Calculations with PBEsol, run in FLEUR, are used to find the pressure that gives CeO2 (fluorite) a minimum direct gap of 2.17 eV within 0.01 eV. Calculations are possible at 0, 2.5, 5 and 10 GPa and at no other settings.

At 10 GPa, the first calculation yields 2.24 eV.

Since the first run was made at an extreme setting and returned a value that was too high, the search can continue in one direction only. The next run used 2.5 GPa and gave 2.14 eV.

By a linear estimate from the last two runs, the target lies near 4.7 GPa. The closest available setting, 5 GPa, gives 2.18 eV.

Since this is within the tolerance, the search is closed, having taken three runs in total.

The table below records each run in the order performed.

| pressure (GPa) | minimum direct gap (eV) |
|---|---|
| 10 | 2.24 |
| 2.5 | 2.14 |
| 5 | 2.18 |